Adjusting the biaxial strain in the (001) plane to obtain a chosen mean nearest-neighbour distance for TiSi2C3 (I-4m2)

This part of the report searches for the biaxial strain in the (001) plane that gives TiSi2C3 (I-4m2) a mean nearest-neighbour distance of 1.9477 Å, within 0.0020 Å, based on calculations with PBE in GPAW. Only the settings 0, +1, +2 and +3 % were available for the runs.

A first run was made at 0 % and gave 1.9296 Å. Physics gives a clear hint here: stretching a crystal usually moves its atoms apart. With the value too low, the next setting to try was +1 %, and it produced 1.9373 Å. A straight line through the last two runs reaches the target at about +2.4 %, so the next run was made at the nearest available setting, +2 %, which gives 1.9450 Å. Since the last change moved the value the right way but not far enough, I went further to +3 %, where the result is 1.9526 Å. Neither +2 % nor +3 % meets the tolerance, although the target of 1.9477 Å lies between their results and the two settings are neighbours. The closest result is 1.9450 Å, from +2 %. Drawing a straight line between both results gives about +2.4 % for the target.